# How biaxial strain in the (001) plane controls the minimum direct gap of Sr2LaNbO6 (Pmm2)

At what biaxial strain in the (001) plane does the minimum direct gap of Sr2LaNbO6 (Pmm2) reach 2.54 eV, within 0.02 eV? Calculations with TPSS in VASP answer this. The geometry was not relaxed here. That step used PBEsol beforehand. For this search, the available settings are -3, 0, +1.5 and +3 %. Values in between cannot be calculated.

The first run, at 0 %, gives 2.88 eV. Above target. To learn which way to move, a second run is made at -3 %. It gives 3.03 eV. This step made things worse. A run on the other side, at +3 %, gives 2.55 eV. Close enough. The target of 2.54 eV is reached, and the search ends after three runs.

The next table collects the runs described above. Their order is the order in which they were made.

```
strain (%)  minimum direct gap (eV)
0                              2.88
-3                             3.03
3                              2.55
```